We look for the pressure at which the lattice parameter c of Ti (hcp) reaches 4.6135 Å, within 0.0070 Å, and answer this with MEAM calculations in LAMMPS 22 Jul 2025. At present the workflow accepts just the settings 0, 3, 6, 9 and 12 GPa.

Our first run uses 0 GPa and returns 4.6874 Å.

The last run leaves the value too high. It is known that pressure usually shortens the lattice parameters. Accordingly, the next run takes 6 GPa, giving 4.6158 Å. This is within the tolerance, so the search ends.